I wanted to find the pressure at which SrSc2HfO6 (Imm2) had a lattice parameter a of 5.76 Å, to within 0.01 Å, and ran CHGNet 0.3.0 calculations in the chgnet package to find it. The set of settings open to calculation was 0, 4, 8 and 16 GPa, and nothing else.

I started at 0 GPa, which gave 5.82 Å. The result so far was too high, and pressure usually shortens the lattice parameters. That pointed to 4 GPa as the next setting, which gave 5.76 Å. With that run inside the tolerance, the search was complete after two runs.